Matching a Debye temperature specification within crystals that contain palladium

Question: which of 16 crystals that contain palladium has a Debye temperature of 385 K, within 9 K? The Debye temperature is calculated for one candidate at a time with PET-OMat-S in UPET. For each candidate, the volume per atom is already known from earlier calculations:

```
candidate    structure  volume per atom (Å³)
Fe3Ni5PdPt3         Pm                  12.8
SrZnPdGe2        I-4m2                  20.3
Co3PdSi4            R3                  11.7
Pd4PtRuBi6         R-3                  22.9
Pd3Ir             C2/c                  15.0
HfPdRuSi2        I-4m2                  15.6
Pd5PtSi2Ge        Amm2                  15.0
HfAlPd6         P4/mmm                  15.5
LaPd2Ge3        P6/mmm                  19.4
SrPd2O6          P-31m                  14.3
CoNi2PdPt           Pc                  12.9
FeNiPdPt          P2/m                  13.1
CaPd         CsCl type                  22.2
PdIrSi2         P4/mmm                  13.9
MnNiPd2           Pmm2                  13.9
CoNiPd2           P2/m                  13.3
```

As earlier results for crystals that contain palladium show, a larger volume per atom usually means a lower Debye temperature. Candidates are chosen with this in mind.

First up is MnNiPd2, at 320 K. Too low. Moving to a smaller volume per atom, the next candidate is Co3PdSi4 (11.7 Å³), which gives 503 K. The next choice follows a straight line through the last two results, which reaches the target at a volume per atom near 13.1 Å³. Nearest remaining is FeNiPdPt (13.1 Å³), with 385 K. Since this crystal fits, the search stops after three runs.